## Tuning the density of La2AlFeO6 (P4/mmm) through the pressure

The aim of this part of the work was to locate the pressure for which the density of La2AlFeO6 (P4/mmm) equals 6.781 g/cm³ within a tolerance of 0.010 g/cm³. The calculations were carried out with PBE in VASP. Since runs are possible only at 0, 1.5, 3, 4.5 and 6 GPa, the answer is restricted to these values.

The search started from 0 GPa, which gives a value of 6.733 g/cm³. It is known that pressure raises the density. As the current result was too low, this pointed to 3 GPa as the next setting, and the run there gave 6.835 g/cm³. Drawing a straight line through the last two points suggests that the target is reached at roughly 1.4 GPa. At the nearest available setting, 1.5 GPa, the calculation yields 6.784 g/cm³. This value lies within the tolerance, so the search was complete after three runs.